Choice of the pressure for a wanted lattice parameter b in Ge4Te3Se (C2/m)

The task is set for Ge4Te3Se (C2/m). At which pressure does its lattice parameter b come to 4.0832 Å, within 0.0080 Å? Calculations with PET-MAD-S 1.6 in UPET 0.3.1 are used to answer this. No settings other than 0, 2, 4 and 8 GPa can be used for the runs.

The search is started at 0 GPa. The result is 4.1732 Å. 2 GPa is chosen next. The reason is that the current value is too high and pressure usually shortens the lattice parameters. The run at 2 GPa gives 4.1243 Å. From a linear estimate, the target is expected near 3.7 GPa. So 4 GPa is used, as the closest setting. The result is 4.0815 Å. The run at 4 GPa gives 4.0815 Å. The target is met. The search took three runs.